The aim is to identify, among 12 crystals of space group P2/m, one with a transverse speed of sound of 5.637 km/s within 0.200 km/s. The candidates are calculated one after the other with MACE-MPA-0+D3(BJ) in MACE. The table below lists the mean nearest-neighbour distance of the candidates, as obtained in earlier calculations.

```
candidate,mean nearest-neighbour distance (Å)
Mg4TiSnO8,2.0072
Si3GeO8,1.7981
SrCaLi8B4O12,1.6458
As4Te4SeS,2.7775
ZrSi3O8,1.8146
TiSi3O8,1.7984
TlCu7O4,1.9107
LiInBi4Sb4Te14,3.0179
TiPtSe2S2,2.4465
Al2GaInCu4O8,1.8936
BaSrBi4O12,2.1992
HfSi2GeO8,1.8241
```

For crystals of space group P2/m, a larger mean nearest-neighbour distance has mostly been found to go with a lower transverse speed of sound in earlier results, and the choice of the next candidate is guided accordingly.

As the first candidate, ZrSi3O8 is taken. Its transverse speed of sound comes out as 5.920 km/s. To lower the result, a crystal with a larger mean nearest-neighbour distance is required, and Al2GaInCu4O8, with 1.8936 Å, is selected. It gives 3.134 km/s. The value is too low. The next candidate is therefore HfSi2GeO8, whose mean nearest-neighbour distance is smaller, at 1.8241 Å, and for which 4.920 km/s is obtained. It is expected, on the evidence of the completed runs and of the search rule, that the wanted crystal has a mean nearest-neighbour distance between 1.8146 Å and 1.8241 Å. No untried candidate is found in this interval, so the search ends here. Of the crystals computed, ZrSi3O8 came closest, with 5.920 km/s.